## Searching crystals that contain lanthanum for a target Debye temperature

The question here is which of 11 crystals that contain lanthanum has a Debye temperature of 223.21 K, within 10.00 K. We calculate the Debye temperature one candidate at a time, with PET-OMat-S in UPET.

For reference, the candidates and their mean nearest-neighbour distances from earlier calculations are:

| candidate | structure | mean nearest-neighbour distance (Å) |
|---|---|---|
| LaScO3 | P-6m2 | 2.232 |
| La2Zn6Sn3 | P-62m | 2.782 |
| La2ZnSiO6 | P4/mmm | 2.008 |
| LaIn3 | Cu3Au type | 3.391 |
| LaMnBiAs | I4/mmm | 2.894 |
| LaY | R-3m | 3.624 |
| LaNi2Cu3 | Cmmm | 2.549 |
| LaFe2BiO6 | R3 | 2.083 |
| LaEuTi2O6 | P4/mmm | 2.131 |
| La4Al3FeO12 | Im-3m | 2.059 |
| La2TiGaO6 | P4/mmm | 2.125 |

In earlier results for crystals that contain lanthanum, the Debye temperature was mostly lower where the mean nearest-neighbour distance was larger. We use that to pick the next candidate.

The first candidate is La2TiGaO6, and its Debye temperature comes out at 479.66 K.

Too high, so we pick a candidate with a larger mean nearest-neighbour distance. LaMnBiAs has 2.894 Å and gives 250.16 K.

The result is above the target. Next is LaIn3, whose mean nearest-neighbour distance is larger at 3.391 Å, and it comes out at 203.81 K.

The search ends here without a match. Based on the results so far and the rule that guided the search, the wanted crystal should have a mean nearest-neighbour distance between 2.894 Å and 3.391 Å, but none of the untried candidates falls in that range. The closest result came from LaIn3, at 203.81 K.